The question now is which of 12 crystals that contain silicon has a mean nearest-neighbour distance of 2.055 Å, to within 0.020 Å. I calculate the mean nearest-neighbour distance with r2SCAN in VASP 6.6.1, one candidate at a time. I already know the mean atomic mass of all candidates. Here it is:

\begin{tabular}{lr}
\hline
candidate & mean atomic mass (u) \\
\hline
Si3Ge2 (Imm2) & 46 \\
Hf3Si2 (P4/mbm) & 118 \\
K3SiF7 (P4/mbm) & 25 \\
Cr6InSi (Pm-3) & 57 \\
WSi2GeO8 (Pmmm) & 37 \\
HfSi2GeS8 (P3m1) & 47 \\
CoNiSiGe (Pmn2\_1) & 55 \\
ZrSi2SnSO7 (Cm) & 34 \\
Si2Ge3Sn2C (Pmm2) & 65 \\
TiMoSiC3 (P3m1) & 35 \\
Ni6Pd2Si7Ge (Pm) & 52 \\
Si3Ge (P2\_1/m) & 39 \\
\hline
\end{tabular}

For crystals that contain silicon, I know from earlier results that the mean nearest-neighbour distance mostly rises with the mean atomic mass. Where I need a larger mean nearest-neighbour distance, I pick a candidate whose mean atomic mass is higher.

1. For HfSi2GeS8, the first candidate, I find 2.139 Å.
2. Since the value lies above the target, I choose a crystal with a lower mean atomic mass. This is Si3Ge (39 u), which gives 2.366 Å.
3. With Si3Ge the value went the wrong way, contrary to the rule of thumb. Clearly the mean atomic mass does not decide everything, and the search continues. Since the value lies above the target, I choose a crystal with a lower mean atomic mass. This is K3SiF7 (25 u), which gives 2.059 Å.

The result lies within the tolerance of the target, which makes this the crystal I wanted.